Which of 11 crystals of the Cu3Au type has an elastic constant C11 of 189 GPa, within 8 GPa? To find out, we calculate the elastic constant C11 for one candidate after another with PET-MAD-S 1.6 in UPET. From previous calculations we already know the mean nearest-neighbour distance of each candidate. These values are listed here.

| candidate | mean nearest-neighbour distance (Å) |
|---|---|
| NaPb3 | 3.4624 |
| La3Mg | 3.5992 |
| LaSn3 | 3.3745 |
| Pd3Sn | 2.8316 |
| LuPd3 | 2.8651 |
| NbIr3 | 2.7581 |
| NaIn3 | 3.2872 |
| InPt3 | 2.8394 |
| AuSn3 | 3.2342 |
| BaIn3 | 3.5297 |
| MgCd3 | 3.1034 |

Among crystals of the Cu3Au type, a larger mean nearest-neighbour distance has mostly gone together with a lower elastic constant C11 in earlier results. We use this to choose the next candidate.

For MgCd3, the first candidate, the calculation yields 74 GPa.

Below target. A candidate with a smaller mean nearest-neighbour distance is taken: InPt3, mean nearest-neighbour distance = 2.8394 Å, giving 241 GPa.

A linear estimate based on the last two results points to a mean nearest-neighbour distance of about 2.9216 Å. Among the candidates still open, LuPd3 (2.8651 Å) is nearest, giving 185 GPa.

This is the crystal we were looking for, so the search ends here, after three runs.